Which biaxial strain in the (110) plane brings the in-plane stress of BaTe (rock salt) to -1.357 GPa, within 0.100 GPa? Calculations with PBEsol in VASP can answer this. No settings other than -2, -1, +1 and +2 % can be used for the runs.

At +1 %, the calculation gives 0.576 GPa. Because more stretching needs more tensile stress, and the current value is too high, the appropriate next step is -1 %. The run there gives -0.619 GPa. Linearly, the target would be reached at about -2.2 %. The nearest setting available is -2 %, and it yields -1.290 GPa. This agrees with -1.357 GPa within the tolerance, so no further runs are needed.